The aim is to find, among 12 crystals that contain lanthanum, a crystal with a maximum zone-centre phonon frequency without LO shift of 635.6 cm⁻¹, accepted within 20.0 cm⁻¹. Each candidate is calculated separately with PET-OMat-S, using UPET 0.3.1. The following table gives the volume per atom of the candidates, as obtained in earlier calculations.

| candidate | volume per atom (Å³) |
|---|---|
| La4MnS6O (P6_3mc) | 22.42 |
| LaYRu6Si4 (Pmmm) | 16.54 |
| LaGa2Co (Cmcm) | 19.85 |
| LaOs3Sn2 (P6/mmm) | 20.36 |
| La2ZnRh (P4/mmm) | 25.03 |
| LaAl2FeO6 (I-42m) | 10.32 |
| La2SO2 (P-3m1) | 19.89 |
| LiLaGeP2 (Pmmm) | 19.43 |
| LaAl7N8 (P4/mmm) | 10.17 |
| LaNdBi2 (R-3m) | 35.77 |
| Ba2LaRuO6 (P-1) | 16.05 |
| Ba2LaAl3O9 (P-3m1) | 11.93 |

For crystals that contain lanthanum, earlier results indicate that the maximum zone-centre phonon frequency without LO shift is mostly lower where the volume per atom is larger. The search uses this to decide which candidate to try.

1. For the first candidate, La4MnS6O, the calculation gives 357.8 cm⁻¹.
2. Since the value is too low, a candidate with a smaller volume per atom is chosen next. This is LaYRu6Si4, whose volume per atom is 16.54 Å³, and its result is 419.3 cm⁻¹.
3. Because the value is too low, the search turns to LaAl2FeO6, which has a smaller volume per atom (10.32 Å³). The calculation gives 744.8 cm⁻¹.
4. The last two results, joined by a straight line, meet the target at a volume per atom of about 12.41 Å³. Of the remaining crystals, Ba2LaAl3O9 (11.93 Å³) is closest. It gives 630.1 cm⁻¹.

That meets the target of 635.6 cm⁻¹ within the tolerance, and the search stops after four runs.